We search for the pressure at which the density of HfN (rock salt) equals 14.58 g/cm³ within 0.04 g/cm³, using LDA in VASP 6.6.1. Runs can only be done at 0, 5, 10 and 20 GPa. Nothing in between is available.

Starting at 0 GPa, the calculation returns 14.37 g/cm³. The value so far is too low. Since pressure raises the density, the next run moves to 10 GPa, which gives 14.82 g/cm³. The linear estimate from the last two runs puts the target near 4.7 GPa. We run at 5 GPa, the closest setting, and obtain 14.60 g/cm³. This meets the tolerance, which ends the search after three runs.